The aim here is to find the strain along [001] under uniaxial stress at which Ta2O5 (Pmmn) has a uniaxial stress of -19.771 GPa, give or take 1.000 GPa, using calculations with PBEsol in VASP. Any answer has to come from a short list, since runs are available at -3, -1.5, +1.5 and +3 % and nowhere in between.

A first calculation at +3 % comes out at 7.700 GPa. So far the value is too high. Since more stretching needs more tensile stress, the next setting to try is +1.5 %, which gives 4.686 GPa. The last step went the right way but not far enough, so the next run is at -1.5 %, further on. It gives -10.889 GPa. The linear estimate from the two latest runs is about -3.2 %. Running at -3 %, the nearest possible setting, gives -20.393 GPa. Close enough to the target of -19.771 GPa, that result ends the search.